The question is at which pressure the mean nearest-neighbour distance of ZrHf (WC type) reaches 3.1614 Å, within 0.0020 Å. I approached it with MACE-MPA-0 calculations in MACE 0.3.16. Calculations can only be run at the following settings: 0, 1.5, 3 and 4.5 GPa.

At 1.5 GPa, the calculation gives 3.1471 Å.

At this point the result is too low. It is known that pressure usually brings the atoms closer together, so the search moves to 0 GPa. This gives 3.1601 Å.

This meets the target within the tolerance. The search is complete after two runs.